### Progress report: searching crystals of space group R-3m for a given density

My aim is a crystal among 11 crystals of space group R-3m with a density of 6.87 g/cm³, give or take 0.10 g/cm³. I run r2SCAN calculations in VASP 6.6.1 for one candidate after another. For every candidate I already have the mean atomic mass, given in this table.

| candidate | mean atomic mass (u) |
|---|---|
| BaPb3 | 189.7 |
| Cu2H3ClO3 | 23.7 |
| Co3CuPd4O8 | 49.6 |
| Mo2SiC | 58.0 |
| MnPdO2 | 48.3 |
| ZnSnO2 | 54.0 |
| HfSn3Se8 | 97.2 |
| Y4HfGe3O14 | 44.4 |
| Zr2Hf3N5 | 78.8 |
| Si5PbN8 | 32.8 |
| ZnGeN2 | 41.5 |

For crystals of space group R-3m, the density is mostly higher where the mean atomic mass is higher, according to earlier results. This guided my choice.

The first candidate is Zr2Hf3N5, with a density of 11.15 g/cm³.

Above target, so the next candidate is Cu2H3ClO3, with a lower mean atomic mass of 23.7 u. It gives 3.75 g/cm³.

From a linear estimate over the last two runs, the mean atomic mass should be about 46.9 u. The closest remaining candidate is MnPdO2 at 48.3 u, which gives 6.93 g/cm³.

This crystal meets the target of 6.87 g/cm³, and I stopped the search here.